## Which of the crystals that contain vanadium comes closest to a target elastic constant C44

Here the task is to pick, out of 11 crystals that contain vanadium, one whose elastic constant C44 is 70.5 GPa, within 5.0 GPa. Each candidate is run separately with PBEsol in the unnamed plane-wave code.

For each candidate, the formation energy is available from earlier calculations:

```
candidate          formation energy (eV/atom)
V7Co (I4/mmm)                           -0.10
Ti2Ta2VN5 (P-6m2)                       -1.41
Li2NbVO6 (P4/m)                         -2.35
TaNbVC3 (I4mm)                          -0.57
Ta2VMo3 (P4/mmm)                        -0.15
V2Al (I4/mmm)                           -0.18
TaVN (P3m1)                             -0.96
V2Ru3Ge2 (R3m)                          -0.35
TiTaV2Ge2 (P4mm)                        -0.54
VW3CN3 (P3m1)                           -0.50
Ba2VMnO6 (P4/mmm)                       -2.56
```

The choice is guided by a trend seen in earlier results for crystals that contain vanadium: a higher formation energy mostly goes with a lower elastic constant C44.

A first run on V7Co yields 54.3 GPa. With the last result too low, V2Ru3Ge2 follows (formation energy -0.35 eV/atom, which is lower), and it gives 73.5 GPa. This crystal matches 70.5 GPa within tolerance, which ends the search.